The biaxial strain in the plane normal to [001] that gives NaF (rock salt) a chosen pressure

This entry finds the biaxial strain in the plane normal to [001] at which the pressure of NaF (rock salt) reaches 0.51 GPa, within 0.08 GPa. Calculations with PBE in the unnamed code supply each value. Runs are possible at -3, -2.5, -1.5, -1, -0.5, +0.5, +1, +1.5, +2, +2.5 and +3 % only.

The first run, at +3 %, gives -1.65 GPa. The value so far is too low. Since stretching a crystal lowers the pressure in it, the search moves to +0.5 %, which gives -0.32 GPa. By a linear estimate from the last two runs, the target lies at about -1.06 %. At the nearest setting, -1 %, the result is 0.73 GPa. A straight line through the last two runs reaches the target at about -0.69 %. The nearest available setting is -0.5 %, and it gives 0.35 GPa. The settings -1 % and -0.5 % are neighbours, and the target of 0.51 GPa lies between their results, but neither result falls within the tolerance. The closest is -0.5 %, with 0.35 GPa. A straight line between the two results reaches the target at about -0.71 %.

For reference, the table lists each run in the order in which it was performed.

\begin{tabular}{lr}
\hline
strain (\%) & pressure (GPa) \\
\hline
3 & -1.65 \\
0.5 & -0.32 \\
-1 & 0.73 \\
-0.5 & 0.35 \\
\hline
\end{tabular}